**Finding the biaxial strain in the (10-10) plane that gives Al3Ga2As5 (R3m) a target volume per atom**

At which biaxial strain in the (10-10) plane does the volume per atom of Al3Ga2As5 (R3m) come to 22.201 Å³, within 0.070 Å³? To answer this, PBE calculations are run in VASP at several settings. The set of settings for which runs can be carried out is fixed to -4.5, -3, -1.5 and 0 %.

Starting at 0 %, the calculation returns 23.623 Å³.

The next setting follows from the fact that stretching a crystal usually gives it more volume. Since the value so far is too high, the run is made at −1.5 %, and the result is 23.130 Å³.

From the last two runs, a linear estimate puts the target at about −4.3 %. The run is made at −4.5 %, the nearest available setting, and gives 22.184 Å³.

At −4.5 % the value is 22.184 Å³, which is within the tolerance. The search is complete after three runs.

The runs discussed so far appear below, listed in the order in which they were made.

| strain (%) | volume per atom (Å³) |
|---|---|
| 0 | 23.623 |
| −1.5 | 23.130 |
| −4.5 | 22.184 |